Calculations with the unnamed plane-wave code, using r2SCAN, are performed candidate by candidate in order to find which of 10 crystals of space group Pmm2 has an effective electron mass of 0.26 mₑ, within 0.06 mₑ.

The table below lists the minimum direct gap of each candidate, taken from calculations carried out previously.

| candidate | minimum direct gap (eV) |
|---|---|
| Ba2HfTiO6 | 3.13 |
| Cs2Cd2Br3Cl3 | 1.74 |
| Sr2HfTiO6 | 3.18 |
| MgZn5Se6 | 2.04 |
| CdPbSeS | 1.64 |
| BaSrZr2O6 | 4.09 |
| Ca2TiSnO6 | 3.70 |
| SrSn2PbO6 | 2.95 |
| Al2GaInSb4 | 0.92 |
| Sc3InN4 | 1.85 |

For crystals of space group Pmm2, previous results indicate that the effective electron mass tends to be larger when the minimum direct gap is larger. This tendency informs which candidate is tried. The calculation for Ca2TiSnO6, the first candidate, yields 1.09 mₑ. To lower the result, a candidate with a smaller minimum direct gap is needed, and MgZn5Se6 (2.04 eV) is calculated next, giving 0.14 mₑ. Being too low, the result points towards a larger minimum direct gap. The choice falls on SrSn2PbO6 (2.95 eV), which gives 0.27 mₑ. As the value lies within the tolerance of the target, this crystal is the one sought, found after three runs.